It is asked which of 14 films that contain aluminium has a band gap of 1.7 eV, within 0.1 eV. The band gap is calculated with PBEsol in Quantum ESPRESSO for one candidate at a time. From earlier calculations, the mean nearest-neighbour distance is known for each of the candidates. The table below gives these values.

```
candidate        crystal structure                     film  mean nearest-neighbour distance (Å)
AlP(0001)                     R-3m                    6.6 Å                                 2.25
MnAl12(001)                   Im-3                    3.7 Å                                 2.63
Sc3AlInN5(010)                Imm2                    9.0 Å                                 2.15
Al2CO(11-20)                 P-6m2                    3.5 Å                                 1.90
Al2AsP(110)                 Pmn2_1                    3.4 Å                                 2.32
AlRe2B2(110)                  Cmmm                   11.7 Å                                 2.08
Al5Cu7Sn2(110)                   –  14 Å, Sn at the surface                                 2.55
ScAl2In3N6(010)               C2/m                    4.7 Å                                 2.08
AlAs(10-10)                      –  14 Å, As at the surface                                 2.43
AlN(001)                 rock salt                   18.2 Å                                 2.02
AlInO3(10-10)             P6_3/mmc                   11.3 Å                                 1.91
AlNiCu(100)                   I4mm                    4.4 Å                                 2.44
Al2Ga5N7(110)                    –  11 Å, Al at the surface                                 1.89
AlIn2Sb3(100)                I-4m2                    6.8 Å                                 2.75
```

For films that contain aluminium, a larger mean nearest-neighbour distance has mostly been found to go with a smaller band gap in earlier results, and the choice of the next candidate is guided accordingly. For the first candidate, ScAl2In3N6(010), the calculation gives 0.0 eV. This result is too low, so a crystal with a smaller mean nearest-neighbour distance is taken next: Al2Ga5N7(110), with a mean nearest-neighbour distance of 1.89 Å. It gives 1.7 eV. This crystal is therefore the one that was sought, and the search ends.